For Si5GeSn2 (P3m1), we search for the strain along [11-20] under uniaxial stress that yields a transverse strain of 0.306 % within 0.030 %, running GFN1-xTB calculations in tblite 0.8.0. We restrict the runs to -1, -0.5, +0.5 and +1 %, and no intermediate settings are computed.

Starting at +0.5 %, we find −0.159 %. The current result is too low, and a crystal that is stretched in one direction usually shrinks across it. The next run therefore uses −0.5 % and yields 0.143 %. The two most recent runs define a straight line that meets the target at about −1.04 %. The run at −1 %, the nearest available setting, gives 0.288 %. This is within the tolerance of the target value, so the search ends.